Here the pressure is varied until the lattice parameter c of H9C14NO (P2_1/c) comes to 6.150 Å, allowing 0.020 Å either way. Each run is an rVV10 calculation in VASP. Of all the settings one might want, only 0, 1.5, 3, 4.5 and 6 GPa can actually be computed.

The first run, at 3 GPa, gives 6.105 Å. The value so far is too low. Since pressure usually shortens the lattice parameters, the next setting to try is 0 GPa, which gives 6.368 Å. Going between 0 GPa and 3 GPa, where the target must lie, the run at 1.5 GPa gives 6.221 Å. The search ends without a match. Settings 1.5 GPa and 3 GPa are neighbours, and their results bracket 6.150 Å, yet both fall outside the tolerance. Of the two, 3 GPa comes closest at 6.105 Å. Interpolating linearly between them puts the target at roughly 2.4 GPa.